What strain along [001] under uniaxial stress puts the mean nearest-neighbour distance of TiO2 (Pbcn) at 1.8942 Å? Within 0.0005 Å is good enough. We try settings one by one with LAK in VASP. Runs are possible at -0.8, 0, +0.8 and +1.6 %. That's the full list.

Let's begin at 0 %. We get 1.8978 Å.
So far the value is too high. We know that stretching a crystal usually moves its atoms apart. So the next setting is -0.8 %. It gives 1.8944 Å.
That is within the tolerance. We stop here.